We want to find, among 12 crystals that contain boron, one with a volume per atom of 19.412 Å³ give or take 0.400 Å³. Each candidate is calculated in turn using Quantum ESPRESSO with rev-vdW-DF2. The following table gives the mean atomic mass of each candidate, known before the search starts.

| candidate | mean atomic mass (u) |
|---|---|
| Al2B2SbN3 (P-6m2) | 29.92 |
| GaBAsN (P-6m2) | 42.37 |
| InB7N8 (Cmm2) | 18.91 |
| AlBP2 (Pmm2) | 24.93 |
| BSbAs2 (P-3m1) | 70.60 |
| AlInB2N4 (P3m1) | 27.43 |
| InAuB2C2 (P-3m1) | 59.57 |
| Al3B3As2N4 (P3m1) | 26.60 |
| BN (rock salt) | 12.41 |
| AlIn2B3N6 (P3m1) | 31.09 |
| AlBN2 (P-62m) | 16.45 |
| AlGa2B3N6 (P3m1) | 23.57 |

Among crystals that contain boron, a higher mean atomic mass has mostly gone with a larger volume per atom in earlier results, and the search uses this to choose candidates.

We start with AlIn2B3N6, which gives 10.903 Å³.

The result is below the target. Next is BSbAs2, whose mean atomic mass is higher at 70.60 u, and it comes out at 19.672 Å³.

The result lies within the tolerance, which makes this crystal the answer.